Screening crystals that contain strontium by Young's modulus

Which of 11 crystals that contain strontium comes to a Young's modulus of 46.95 GPa, give or take 7.00 GPa? To find out, SevenNet-l3i5 calculations in SevenNet 0.13.0 are run for one candidate at a time.

The table below lists the formation energy for each candidate, taken from earlier calculations.

```json
[
  {"candidate": "Sr2CaSn3O9", "structure": "P4/mmm", "formation energy (eV/atom)": -2.1362},
  {"candidate": "SrLi2TaNbO7", "structure": "Cmmm", "formation energy (eV/atom)": -2.7069},
  {"candidate": "SrSnF4", "structure": "R-3m", "formation energy (eV/atom)": -3.1170},
  {"candidate": "Sr4Sb2O", "structure": "I4/mmm", "formation energy (eV/atom)": -1.5863},
  {"candidate": "BaSrZr2O6", "structure": "P4/mmm", "formation energy (eV/atom)": -3.2119},
  {"candidate": "SrCaNb2O6", "structure": "Imm2", "formation energy (eV/atom)": -2.7363},
  {"candidate": "Sr2GePbO6", "structure": "Fm-3m", "formation energy (eV/atom)": -1.9029},
  {"candidate": "Sr2NbGaO6", "structure": "P4/mmm", "formation energy (eV/atom)": -2.6090},
  {"candidate": "BaSrHfTiO6", "structure": "Pmmm", "formation energy (eV/atom)": -3.2289},
  {"candidate": "Sr3Hf2NbO9", "structure": "P4/mmm", "formation energy (eV/atom)": -3.1503},
  {"candidate": "BaSr5GaBiO2", "structure": "P4/mmm", "formation energy (eV/atom)": -1.4187}
]
```

Earlier results for crystals that contain strontium show that those with a higher formation energy mostly have a lower Young's modulus, and this guides the choice of candidates.

Starting with SrLi2TaNbO7, the calculation gives 174.56 GPa.

As the result is too high, the search moves to a higher formation energy and takes Sr4Sb2O (−1.5863 eV/atom), which comes out at 47.51 GPa.

The result lies within the allowed deviation from the target, and this crystal ends the search.